The volume per atom of SnS2 (CdI2 type) should come to 22.44 Å³, within 0.01 Å³. The question is which strain along [1-100] under uniaxial stress achieves this. Runs with SevenNet-l3i5+D3(BJ) in SevenNet are used to find out. Settings are fixed in advance. They are -2.25, -1.5, -0.75 and 0 %, and runs are possible at these only.

At 0 %, the first calculation gives 22.56 Å³.

So far the result is too high. Since stretching a crystal usually gives it more volume, the search moves to -0.75 %. That run gives 22.50 Å³.

A linear estimate from the last two runs points to about -1.50 %. The closest setting that can be used is -1.5 %. The result there is 22.44 Å³.

This lies within the tolerance. The search took three runs.